## Finding the biaxial strain in the (100) plane at which Ti4Si3Ge (P2/m) reaches a target mean nearest-neighbour distance

At what biaxial strain in the (100) plane is the mean nearest-neighbour distance of Ti4Si3Ge (P2/m) 2.62 Å, to within 0.01 Å? We find out with PBE calculations in VASP. Runs are possible only at -1, 0, +1 and +2 %.

Starting at +2 %, the calculation returns 2.67 Å. With the value too high, the search turns to 0 %, because stretching a crystal usually moves its atoms apart. The run gives 2.62 Å. The value falls within the tolerance. No further run is needed.